For Al2AsP (P3m1), the biaxial strain in the (0001) plane that gives a band gap of 2.089 eV, within 0.020 eV, is sought with HSE06@PBE calculations in GPAW 26.7.0. Structures were relaxed beforehand with PBE. Runs can be made at 0, +1, +2 and +3 % and at no other settings.

The search starts at 0 % and gets 2.397 eV. The first run used the extreme setting and gave a value that is too high, so only settings on one side remain. The next is +1 %, which gives 2.379 eV.

Not far enough yet. Continuing to +2 % gives 2.282 eV. The last step went the right way but not far enough. At +3 %, further on, the result is 2.076 eV. That is close enough to 2.089 eV, within tolerance, so no further run is made.